Search over strain along [111] under uniaxial stress for a target density of Au3Pt (Cu3Au type)

Using LAMMPS with EAM, we change the strain along [111] under uniaxial stress for Au3Pt (Cu3Au type) until its density lies within 0.005 g/cm³ of 18.962 g/cm³. Only -1, -0.5, 0, +0.5 and +1 % are available as settings for the runs.

A first calculation at 0 % yields 18.918 g/cm³. So far the result is too low, and stretching a crystal usually lowers its density. The search therefore moves to -0.5 % and obtains 18.942 g/cm³. A straight line through the last two results points to roughly -0.92 %. We take -1 %, the nearest setting available, and get 18.963 g/cm³. That meets the target 18.962 g/cm³ within the tolerance. Search complete after three runs.